# Volume per atom of BaCaTi2O6 (P4/mmm) as a function of biaxial strain in the (001) plane

The biaxial strain in the (001) plane is varied until the calculated volume per atom of BaCaTi2O6 (P4/mmm) comes within 0.010 Å³ of 12.166 Å³. All runs use PBEsol in the unnamed code. No settings other than 0, +0.5, +1 and +1.5 % are accessible to calculation.

The initial run is made at +1 % and gives 12.082 Å³. At this stage the result was too low. It is known that stretching a crystal usually gives it more volume. Accordingly, the search moved to +1.5 %, where the calculated value was 12.168 Å³. This satisfies the tolerance. In total the search comprised two runs. An interpolation between the runs gives about +1.488 % for exactly 12.166 Å³.